Finding the biaxial strain in the (0001) plane at which Zr2SnC (P6_3/mmc) reaches a target in-plane stress

Which biaxial strain in the (0001) plane gives Zr2SnC (P6_3/mmc) an in-plane stress of -1.470 GPa, to within 0.400 GPa? This is determined by calculations with PBEsol in VASP 6.6.1. Only the settings -1.5, -0.75, +0.75 and +1.5 % are available for runs.

A first calculation at +0.75 % yields 1.797 GPa. The result so far is too high, and more stretching needs more tensile stress. This points to -1.5 %. Result: -3.604 GPa.

A linear estimate from the last two runs puts the target near -0.61 %. The next run is at -0.75 %, the closest setting available, and gives -1.730 GPa. This matches the target within tolerance. Three runs in total.